Which of 9 crystals of three elements has a shear modulus of 6.81 GPa, within 1.00 GPa? Candidates are calculated one at a time with optB88-vdW using CP2K.

Previously calculated values of the volume per atom are shown below. Each row is one candidate.

```
candidate,structure,volume per atom (Å³)
ZnGeP2,I-42d,20.8
LaTlSe2,R-3m,32.7
GaInSe2,P-6m2,28.3
B2PN,R3m,8.9
AuSnAs,C2,26.3
Cs2PtI6,Fm-3m,42.2
Cs2SnI6,Fm-3m,45.4
MoTeSe,P6_3mc,24.3
ScAgO2,R-3m,14.0
```

Earlier results for crystals of three elements show a trend. Those with a larger volume per atom mostly have a lower shear modulus. This trend guides the choice of candidates. The first candidate is LaTlSe2. Its shear modulus comes out as 20.89 GPa. This is too high. So a crystal with a larger volume per atom is next: Cs2PtI6, with 42.2 Å³. It gives 7.14 GPa. The result is within the tolerance of the target. This crystal is the answer, found after two runs.